Searching crystals of space group P4/mmm that contain nitrogen for a wanted value of density

The target was a density of 5.90 g/cm³, with a tolerance of 0.30 g/cm³, and the candidates were 14 crystals of space group P4/mmm that contain nitrogen. Each run used PET-OMat-S in UPET 0.3.1 and covered a single candidate.

The table below listed the candidates with their mean atomic mass, which was known before the search began.

| candidate | mean atomic mass (u) |
|---|---|
| Ga3InN4 | 47.50 |
| TiNbN2 | 42.20 |
| YHfN2 | 73.85 |
| Na2CaIN | 45.39 |
| Mg2Mn2N | 34.50 |
| Ti4CN3 | 30.69 |
| SmGd2AlN | 101.17 |
| BaNa2NCl | 46.55 |
| HfNbN2 | 74.85 |
| Co2Pd2N | 68.94 |
| Na4BN2Cl | 20.78 |
| Ti3NbN4 | 36.57 |
| TaMn6PtN2 | 73.37 |
| ZrNbN2 | 53.04 |

For crystals of space group P4/mmm that contain nitrogen, earlier results indicated that a higher mean atomic mass mostly went with a higher density. We used this to choose among the candidates.

For the first candidate, HfNbN2, the calculation gave 10.96 g/cm³.

Since the last result was too high, a candidate with a lower mean atomic mass was taken. For Ti3NbN4 (36.57 u), 6.06 g/cm³ was obtained.

The result was within the tolerance of the target, which identified this crystal as the one sought.